This search looks for the strain along [001] under uniaxial stress at which the volume per atom of Sn3Te2Se (I4/mmm) hits 30.481 Å³ to within 0.020 Å³, using WC as implemented in SIESTA 5.4.2. Only 0, +0.5, +1 and +1.5 % are available as settings for a run.

Starting point: 0 %, which gives 30.091 Å³. The value so far is too low. Since stretching a crystal usually gives it more volume, the next setting to try is +1 %, which gives 30.358 Å³. From the last two runs, a straight line predicts the target at roughly +1.46 %. The nearest setting on offer is +1.5 %. It yields 30.494 Å³. The result lies within the tolerance, and we stop the search at this point.